From a set of 12 crystals that contain hafnium, a crystal with a formation energy of -1.8957 eV/atom, allowing a deviation of 0.1000 eV/atom, is to be found. Each candidate is calculated individually in SIESTA at the PW91 level.

The candidates are listed below together with their mean atomic mass, which is known beforehand.

```
candidate         mean atomic mass (u)
HfTiSi4 (F222)                   56.45
HfTaC2 (R-3m)                    95.87
HfSnO4 (P2_1/c)                  60.20
ZrHf2CN2 (Imm2)                  81.37
HfTi2N3 (I4/mmm)                 52.71
La2HfTiO7 (Imma)                 56.02
ZrHfO4 (Cmmm)                    55.62
Hf2TiN3 (P2/m)                   74.48
Sr2ZrHfO6 (I4/m)                 54.09
Hf3GeO8 (Pmmm)                   61.34
Sr2HfNbO6 (I4/m)                 54.26
ZrHfPtP (P2_1/m)                123.94
```

The choice of candidates is guided by earlier results for crystals that contain hafnium, in which a higher mean atomic mass mostly goes with a higher formation energy. The search starts with Sr2ZrHfO6, which gives -3.4754 eV/atom. This result is below the target, so a crystal with a higher mean atomic mass is taken next: ZrHf2CN2, whose mean atomic mass is 81.37 u. It gives -1.7238 eV/atom. A linear estimate from the last two results places the target near a mean atomic mass of 78.69 u. The closest remaining candidate is Hf2TiN3, at 74.48 u, which yields -1.9543 eV/atom. The search ends here, since this crystal reaches the target of -1.8957 eV/atom within the tolerance after three runs.